# A target band gap among crystals of space group Fd-3m

Question: which of 12 crystals of space group Fd-3m has a band gap of 3.25 eV, within 0.10 eV? We calculate the band gap with PBEsol in GPAW, one candidate at a time. From earlier calculations, the mean nearest-neighbour distance of each candidate is already known:

| candidate | mean nearest-neighbour distance (Å) |
|---|---|
| TiS2 | 2.407 |
| KSbO3 | 2.125 |
| Nb2Cd2O7 | 2.036 |
| Ca2Ta2O7 | 2.052 |
| Ge3As4 | 2.514 |
| WN2 | 1.839 |
| LiZn | 2.630 |
| Si3N4 | 1.811 |
| RuW | 2.743 |
| CsAlO2 | 2.168 |
| TaNbC2 | 2.217 |
| KAlO2 | 2.139 |

In earlier results for crystals of space group Fd-3m, mean nearest-neighbour distance and band gap mostly move in opposite directions: a larger mean nearest-neighbour distance, a smaller band gap. That tells us where to look. KAlO2 first. Its band gap is 2.88 eV. The result is below the target, so we move to a smaller mean nearest-neighbour distance. Ca2Ta2O7 has 2.052 Å and gives 2.36 eV. Ca2Ta2O7 went the wrong way, against the rule of thumb. The mean nearest-neighbour distance does not decide everything. We continue. Since that is too low, we pick a crystal with a smaller mean nearest-neighbour distance, namely WN2 at 1.839 Å. It gives 0.67 eV. WN2 moves us away from the target instead of toward it. The mean nearest-neighbour distance alone does not settle it. We go on searching. Since that is too low, we pick a crystal with a smaller mean nearest-neighbour distance, namely Si3N4 at 1.811 Å. It gives 3.27 eV. This is the crystal that was sought, with a value matching 3.25 eV.